Selection by lattice parameter a among crystals with the rock-salt structure

The search concerns which of 10 crystals with the rock-salt structure has a lattice parameter a of 4.19 Å to within 0.10 Å. Candidates are evaluated one by one using rSCAN in GPAW. The table below lists the previously known mean atomic mass of each candidate.

| candidate | mean atomic mass (u) |
|---|---|
| MgS | 28 |
| FeO | 36 |
| VC | 31 |
| SnTe | 123 |
| BaTe | 132 |
| NaBr | 51 |
| SrS | 60 |
| BaSe | 108 |
| ScBi | 127 |
| LuS | 104 |

For crystals with the rock-salt structure, it is known from earlier results that the lattice parameter a is mostly larger where the mean atomic mass is higher. This relation is applied when candidates are chosen.

The first candidate, ScBi, yields a lattice parameter a of 6.02 Å. The result lies above the target, and the next candidate is therefore FeO, whose mean atomic mass is lower at 36 u. A value of 4.27 Å is obtained. The target of 4.19 Å is met by FeO, for which 4.27 Å is obtained after two runs.